### Searching crystals that contain bismuth for a target band gap

The question is which of 11 crystals that contain bismuth has a band gap of 0.449 eV, within 0.100 eV. The band gap is calculated with PBE in Quantum ESPRESSO 7.5, one candidate at a time. For each candidate, the formation energy is known from earlier calculations and appears in the following table.

| candidate | formation energy (eV/atom) |
|---|---|
| LiScBi2O7 (C2) | −1.4947 |
| YSc2BiO6 (P-6m2) | −2.9128 |
| Cd2BiTe6N (P31m) | 0.1829 |
| HgPbBiAs (R3m) | 0.1840 |
| Sr2AgAuBi2 (P-6m2) | −0.6724 |
| Li2BiAsF12 (P-1) | −2.2372 |
| Na2Pb6BiSbO12 (R-3) | −1.1522 |
| ScGeBiTe2Se2 (Pmm2) | −0.5487 |
| TlBiTe2 (R-3m) | −0.3147 |
| K2Mg2BiSb (P4mm) | −0.5409 |
| LaAl2BiO6 (P4_2/mcm) | −2.6427 |

For crystals that contain bismuth, earlier results link a higher formation energy with a smaller band gap in most cases, which indicates where to look next.

The first candidate is Cd2BiTe6N, with a band gap of 0.000 eV.

This is too low, so a crystal with a lower formation energy is next: TlBiTe2, with −0.3147 eV/atom. It gives 0.414 eV.

This crystal is the one sought, which ends the search after two runs.